Among 10 crystals that contain aluminium, which one reaches a formation energy of -0.263 eV/atom, within 0.030 eV/atom? Calculations with LDA in Quantum ESPRESSO 7.5 go through them one at a time.

The table below shows each candidate's mean nearest-neighbour distance, as found in earlier calculations.

```
candidate   structure  mean nearest-neighbour distance (Å)
AlIn3B2N6        P31m                                 1.75
HfTaAl4         F-43m                                 2.70
InAlN2          P-6m2                                 2.03
TaAl3          I4/mmm                                 2.68
Al2Co            Cmmm                                 2.45
Al4As3P         Pm-3m                                 2.58
AlCo        CsCl type                                 2.42
Sc2AlIn3N6       P31m                                 2.00
AlInO3           C2/m                                 1.91
Al3Pd2          P-3m1                                 2.51
```

Among crystals that contain aluminium, a larger mean nearest-neighbour distance has mostly gone with a higher formation energy in earlier results. That is used here to pick candidates.

1. Candidate one is AlCo, and it gives -0.654 eV/atom.
2. Below target. Next is Al4As3P, chosen for its larger mean nearest-neighbour distance (2.58 Å), and it gives -0.273 eV/atom.

That is a match, which ends the search after two runs.